Finding a crystal with a chosen ionisation energy among films with (11-20) faces

This section searches 12 films with (11-20) faces for an ionisation energy of 5.6 eV, with a tolerance of 0.1 eV. The ionisation energy is calculated for each candidate in turn, with PBEsol in GPAW. The table below lists the band gap of every candidate, taken from earlier calculations.

| candidate | crystal structure | film | band gap (eV) |
|---|---|---|---|
| AuGe2SbTe5(11-20) | P3m1 | 4.2 Å | 0.413 |
| CaAl2Si2(11-20) | – | 8 Å, Ca at the surface | 0.346 |
| AlAgTe2(11-20) | P3m1 | 4.4 Å | 2.254 |
| Y2AlInN4(11-20) | P3m1 | 5.4 Å | 0.927 |
| TaNbAg2O6(11-20) | R-3 | 8.2 Å | 1.663 |
| CaZn2Sb2(11-20) | P-3m1 | 4.4 Å | 1.274 |
| VGaC2(11-20) | P6_3mc | 8.3 Å | 0.390 |
| ZnCdSeS(11-20) | P3m1 | 6.0 Å | 2.059 |
| NaSnN(11-20) | P6_3mc | 8.3 Å | 0.611 |
| MgSe(11-20) | wurtzite | 10.5 Å | 2.776 |
| Al3AsN2(11-20) | P3m1 | 4.9 Å | 0.402 |
| Ge(11-20) | R-3 | 7.4 Å, H-capped | 1.039 |

In earlier results for films with (11-20) faces, band gap and ionisation energy have mostly risen together, a larger band gap going with a higher ionisation energy. This helps decide which candidate to try.

Starting with NaSnN(11-20), the ionisation energy comes out at 3.5 eV.

Too low, so MgSe(11-20) is tried next, with a larger band gap of 2.776 eV. Its result is 6.3 eV.

Joining the last two results with a straight line points to a band gap of roughly 2.235 eV. Of those left, AlAgTe2(11-20), at 2.254 eV, is nearest. It gives 5.6 eV.

This is the crystal the search was looking for, found after three runs.